# Setting the volume per atom of Y3Ga2Ir2Sb2 (C2/m) by strain along [001] under uniaxial stress

The question is at which strain along [001] under uniaxial stress the volume per atom of Y3Ga2Ir2Sb2 (C2/m) reaches 21.53 Å³, within 0.01 Å³. I answered it with SevenNet-0 calculations in SevenNet. The settings available to me are 0, +0.5, +1 and +1.5 %, and nothing in between.

The first run, at 0 %, gives 21.43 Å³. Right now the value is too low. Since stretching a crystal usually gives it more volume, I moved to +1 %. The value there is 21.49 Å³. A linear estimate through the last two runs points to about +1.67 %. +1.5 % is the nearest setting available, and it gives 21.52 Å³. This is close enough to 21.53 Å³. The search ends after three runs.